# Picking a crystal with a set electron affinity from films that contain nitrogen

Among 17 films that contain nitrogen, which one reaches an electron affinity of 3.073 eV, within 0.090 eV? Candidates are calculated one by one with PBE+D3(BJ) in GPAW. Structures came from an earlier relaxation with PBE.

Here is the band gap for each candidate, taken from earlier calculations:

```
candidate,crystal structure,film,band gap (eV)
GaN(110),zinc blende,9.6 Å,1.5
SiGeN2O(010),Cc,8.6 Å,2.3
B2AsN(010),C2/m,5.3 Å,0.3
Al2PN(11-20),P3m1,7.0 Å,1.5
ZnSiN2(11-20),R-3m,8.5 Å,1.3
Al3AsN2(100),Imm2,8.2 Å,1.5
Ga2PN(11-20),R3m,5.3 Å,0.7
InN(110),zinc blende,3.6 Å,1.3
In2PN(11-20),P3m1,7.8 Å,0.7
AlGaAsN(11-20),P3m1,7.2 Å,0.5
Al5B5P2N8(11-20),–,"7 Å, P at the surface",1.7
Li4IN(11-20),R-3m,3.9 Å,2.0
AlBN2(11-20),–,"7 Å, N at the surface",2.5
Ge2N2O(010),Cmc2_1,8.8 Å,1.7
Al5B5As2N8(11-20),–,"7 Å, As at the surface",1.4
GaInAsN(11-20),R3m,7.4 Å,0.2
Ga2AsN(11-20),P3m1,3.6 Å,2.1
```

For films that contain nitrogen, earlier results suggest that a larger band gap usually comes with a smaller electron affinity, so the choice follows that trend.

1. Starting with AlGaAsN(11-20), the result is 4.529 eV.
2. To bring the value down, Al5B5P2N8(11-20) is next, as its band gap is larger (1.7 eV). The result is 3.612 eV.
3. With the last result too high, Ga2AsN(11-20) follows (band gap 2.1 eV, which is larger), and it gives 3.082 eV.

It falls within the tolerance, so the crystal has been found.